# Search for a target defect formation energy among lithium vacancies

The search seeks, among 8 lithium vacancies, one with a defect formation energy of 1.307 eV to within 0.100 eV, calculating each candidate in turn with PBE in SIESTA.

For each candidate, the outward shift of the neighbours from earlier calculations is as follows.

<table>
<tr><th>candidate</th><th>crystal structure</th><th>defect</th><th>mean outward shift of neighbours (Å)</th></tr>
<tr><td>Li</td><td>bcc</td><td>Li vacancy, cell of 31 atoms</td><td>−0.2</td></tr>
<tr><td>LiHg</td><td>CsCl type</td><td>Li vacancy, cell of 31 atoms</td><td>0.0</td></tr>
<tr><td>LiBr</td><td>rock salt</td><td>Li vacancy, cell of 53 atoms</td><td>0.1</td></tr>
<tr><td>Li16Nb2N8O</td><td>R-3</td><td>Li vacancy (next to 6 Li, 3 N and 1 O), cell of 26 atoms</td><td>−0.1</td></tr>
<tr><td>LiNbF6</td><td>R-3</td><td>Li vacancy, cell of 31 atoms</td><td>0.0</td></tr>
<tr><td>Li15Si4</td><td>I-43d</td><td>Li vacancy (13-fold site), cell of 37 atoms</td><td>0.0</td></tr>
<tr><td>LiAl2Ir</td><td>Heusler</td><td>Li vacancy, cell of 31 atoms</td><td>−0.1</td></tr>
<tr><td>NaLiSc2Te4</td><td>P4/mmm</td><td>Li vacancy, cell of 31 atoms</td><td>0.0</td></tr>
</table>

For lithium vacancies, earlier results indicate that the defect formation energy mostly rises with the outward shift of the neighbours: a larger outward shift of the neighbours usually means a higher defect formation energy. This informs the selection.

The first calculation, of the Li vacancy in LiBr, yields 4.159 eV. The value is too high. The Li vacancy in LiHg is calculated next, because its outward shift of the neighbours of 0.0 Å is smaller. The result is 1.382 eV. This crystal meets the criterion, and the search concludes after two runs.